The aim here is to find at which pressure the lattice parameter a of MgCu2O4 (I4_1/a) comes to 5.305 Å, within 0.004 Å. I answer this with WC calculations in SIESTA. Calculations can be carried out only at the following settings: 0, 1.5, 3 and 6 GPa.

The initial calculation at 0 GPa resulted in 5.387 Å.

The value obtained so far was too high. Since pressure usually shortens the lattice parameters, I chose 3 GPa as the next setting, which gave 5.344 Å.

A linear estimate from the last two runs places the target near 5.7 GPa. I therefore ran at 6 GPa, the closest setting available, and obtained 5.305 Å.

With this value inside the tolerance, I stopped the search after three runs in total.

The complete sequence of runs described above is listed in the following table.

| pressure (GPa) | a (Å) |
|---|---|
| 0 | 5.387 |
| 3 | 5.344 |
| 6 | 5.305 |